Searching crystals of space group R3m for a given volume per atom

Which of these 14 crystals of space group R3m has a volume per atom of 7.920 Å³, within 0.900 Å³? Each candidate is calculated in turn, with PBE in VASP 6.6.1. Candidates and their known mean atomic mass:

```
candidate    mean atomic mass (u)
Hg5TeSe2S2                  135.3
NbVCN                        42.5
LuCoNiO4                     50.9
La2VFe16                     64.3
Al8Bi4AsP3                   76.2
Mn12Re12W5                  131.5
CdHgTeSe                    129.9
Ga5SbP4                      59.4
AlIn4As2N3                   67.8
ZnCdIN                       79.7
AlIn4Sb2As3                  95.5
GeC4                         24.1
InAuSeS                     105.7
Hg5Te2Se2S                  144.8
```

Earlier data on crystals of space group R3m help here. Those with a higher mean atomic mass tend to have a larger volume per atom. So the mean atomic mass points to the next candidate.

1. LuCoNiO4 is calculated first. It gives 11.641 Å³.
2. The last result is too high. So a crystal with a lower mean atomic mass is next: NbVCN, with 42.5 u. It gives 10.069 Å³.
3. A straight line through the last two results puts the target at a mean atomic mass of about 31.0 u. Of the candidates left, GeC4 comes nearest, at 24.1 u. It gives 8.225 Å³.

This is the crystal that was sought.